Task: find which of 8 crystals that contain boron has a band gap of 5.43 eV, within 0.10 eV. The band gap is calculated for one candidate at a time, with PBEsol in the unnamed plane-wave code.

The candidates and their shortest interatomic distance, as found in earlier calculations, are as follows.

| candidate | structure | shortest distance (Å) |
|---|---|---|
| Ti2InB2 | P-6m2 | 1.76 |
| BAs | P6_422 | 2.11 |
| FeB | Cmcm | 1.82 |
| TiB2 | P6/mmm | 1.74 |
| Mo5SiB2 | I4/mcm | 2.06 |
| B4C | Cm | 1.43 |
| CsBH4 | F-43m | 1.24 |
| B6As | R-3m | 1.73 |

The choice follows a trend seen in earlier results. For crystals that contain boron, those with a larger shortest interatomic distance mostly have a smaller band gap.

The first run is on FeB. It gives 0.00 eV. Too low. Next is a crystal with a smaller shortest interatomic distance: B4C, at 1.43 Å. It gives 2.82 eV. Too low, so we look for a smaller shortest interatomic distance. CsBH4 has 1.24 Å. It gives 5.46 eV. This is the crystal that was looked for. The search ends after three runs.